Which crystal should we pick? The candidates are 9 crystals that contain tin. The goal is a longitudinal speed of sound of 3.839 km/s, within 0.100 km/s. We compute the longitudinal speed of sound of each candidate separately, with r2SCAN in the unnamed plane-wave code.

Earlier calculations give the mean nearest-neighbour distance of each candidate. They are listed below.

| candidate | structure | mean nearest-neighbour distance (Å) |
|---|---|---|
| Ge7Sn | Pmn2_1 | 2.482 |
| Mg2SnO4 | spinel | 2.000 |
| Si4Ge5Sn | I-4m2 | 2.433 |
| TiSnO4 | I-4m2 | 1.986 |
| CoRu5Sn6 | C2/m | 2.663 |
| SnSeS | Imma | 2.630 |
| Si7Ge4Sn | Cm | 2.390 |
| Lu5Sn3 | P6_3/mcm | 3.027 |
| Ca2TiSnO6 | Pmm2 | 2.016 |

We can use a trend seen in crystals that contain tin. Those with a larger mean nearest-neighbour distance mostly have a lower longitudinal speed of sound. We start with Ca2TiSnO6. The result is 6.725 km/s. Too high, so the next pick has a larger mean nearest-neighbour distance. That is CoRu5Sn6, at 2.663 Å, and it comes out at 4.970 km/s. Since the value exceeds the target, the next candidate should have a larger mean nearest-neighbour distance. This is Lu5Sn3, at 3.027 Å, which yields 3.820 km/s. This crystal is the one we were looking for.